Using VASP 6.6.1 with PBEsol, I determine at which strain along [0001] under uniaxial stress the volume per atom of ReB2 (P6_3/mmc) is 9.03 Å³, to within 0.01 Å³. My calculations are restricted to the settings -1, -0.5, 0, +0.5 and +1 %, so I cannot evaluate any value in between.

The first run, at +1 %, gives 9.09 Å³. The result so far is too high. Since stretching a crystal usually gives it more volume, I move to 0 %, which gives 9.03 Å³. This is close enough to 9.03 Å³, so no further run is needed.